### Searching among crystals of space group I-4m2 that contain nitrogen for a given volume per atom

One at a time, 8 crystals of space group I-4m2 that contain nitrogen are calculated with r2SCAN in the unnamed plane-wave code until one has a volume per atom of 18.53 Å³, within 0.30 Å³.

Each candidate comes with a known mean atomic mass, listed below.

\begin{tabular}{lr}
\hline
candidate & mean atomic mass (u) \\
\hline
AlB2N3 & 15 \\
AlN & 20 \\
Ga3AsN2 & 52 \\
GaIn2N3 & 57 \\
B3AsN2 & 23 \\
Ga3As2N & 62 \\
B3As2N & 33 \\
BN & 12 \\
\hline
\end{tabular}

Among crystals of space group I-4m2 that contain nitrogen, a higher mean atomic mass mostly goes with a larger volume per atom, according to earlier results. The search uses this.

The first candidate is AlB2N3, with a volume per atom of 7.28 Å³. The value is too low, so Ga3As2N is tried next for its higher mean atomic mass of 62 u. It gives 18.36 Å³. Being close enough to 18.53 Å³, this crystal ends the search.